### Finding the wanted transverse speed of sound among crystals of the Cu3Au type

Which of 12 crystals of the Cu3Au type has a transverse speed of sound of 3.309 km/s, to within 0.060 km/s? I answer it with PBEsol in the unnamed plane-wave code, one candidate after another.

We already have the mean nearest-neighbour distance for every candidate from earlier calculations. They are:

<table>
<tr><th>candidate</th><th>mean nearest-neighbour distance (Å)</th></tr>
<tr><td>AlNi3</td><td>2.49</td></tr>
<tr><td>CoAg3</td><td>2.78</td></tr>
<tr><td>Ir3Si</td><td>2.68</td></tr>
<tr><td>Zn3Ni</td><td>2.60</td></tr>
<tr><td>Co3Rh</td><td>2.52</td></tr>
<tr><td>MgIn3</td><td>3.23</td></tr>
<tr><td>AgRu3</td><td>2.71</td></tr>
<tr><td>Ni3Pd</td><td>2.54</td></tr>
<tr><td>TiPt3</td><td>2.76</td></tr>
<tr><td>Mg3Cd</td><td>3.11</td></tr>
<tr><td>NiPd3</td><td>2.68</td></tr>
<tr><td>TaIr3</td><td>2.75</td></tr>
</table>

I let earlier results for crystals of the Cu3Au type guide the choice. In those, the transverse speed of sound is mostly lower where the mean nearest-neighbour distance is larger. For AlNi3, the first candidate, the transverse speed of sound comes out at 3.522 km/s. Since the result lies above the target, I pick Ni3Pd, whose mean nearest-neighbour distance is larger at 2.54 Å. It gives 3.116 km/s. The linear estimate from the last two results points to a mean nearest-neighbour distance of about 2.52 Å. Co3Rh is nearest among those left, with 2.52 Å, and comes out at 3.303 km/s. It falls within the tolerance, so this crystal is the one, found after three runs.